For Si3Ge5 (P3m1), we look for the strain along [0001] under uniaxial stress that brings the minimum direct gap to 0.179 eV, to within 0.020 eV, using r2SCAN calculations in VASP. Runs can be done only at -3.6, -2.4, -1.2 and 0 %, and at no other settings.

The search opens with a run at 0 %. The result is 0.565 eV. Run one used an extreme setting, and its value was too high. That leaves settings on one side only, and -2.4 % comes next, giving 0.401 eV. Right direction, but still short of the target. The next run is further along, at -3.6 %, and gives 0.186 eV. The run at -3.6 % gives 0.186 eV and meets the target. The search took three runs in total.